Question: which of 15 crystals of space group P6_3mc reaches a volume per atom of 26.4 Å³, to within 0.9 Å³? Candidates are run one after another with rev-vdW-DF2 in Quantum ESPRESSO 7.5.

For each candidate, the mean atomic mass is already available:

| candidate | mean atomic mass (u) |
|---|---|
| SiC | 20.05 |
| PbSe | 143.09 |
| SnS2 | 60.94 |
| MoSeS | 68.99 |
| Ga4TeSe3 | 80.43 |
| PbTe | 167.40 |
| ZrS2 | 51.78 |
| PbBr2 | 122.34 |
| Si4GeC3 | 27.63 |
| GeSn4C3 | 72.94 |
| MgIn2S4 | 54.60 |
| SnTe2 | 124.64 |
| GaInSeS | 73.89 |
| BiSeCl | 107.80 |
| BiTeCl | 124.01 |

Earlier results for crystals of space group P6_3mc show that those with a higher mean atomic mass mostly have a larger volume per atom. This helps decide which candidate to try next.

1. A first calculation for PbSe gives a volume per atom of 32.1 Å³.
2. That is too high, so next comes a crystal with a lower mean atomic mass: BiSeCl, at 107.80 u. It gives 29.9 Å³.
3. A straight line through the last two results puts the target at a mean atomic mass of about 51.66 u. Of the crystals left, ZrS2 comes nearest (51.78 u) and gives 22.8 Å³.
4. Going by a linear estimate through the last two results, the target needs a mean atomic mass of about 80.18 u. Next is Ga4TeSe3, closest at 80.43 u, which gives 26.3 Å³.

With 26.3 Å³, Ga4TeSe3 reaches the target. It took four runs.